**Search over share of S replaced by Se for a chosen density of MgHgS2 (R3m)**

For MgHgS2 (R3m) we search for the share of S replaced by Se that gives a density of 5.516 g/cm³ within 0.040 g/cm³. Each run is an AM05 calculation in SIESTA. The setup allows runs at 0, 16.7, 83.3 and 100 % and at nothing in between.

Our first setting is 100 %. It gives 5.634 g/cm³. With the first run at an end of the range and its value too high, there is just one side left to search. Next in line is 83.3 %, giving 5.535 g/cm³. That is within the tolerance, so the search ends here.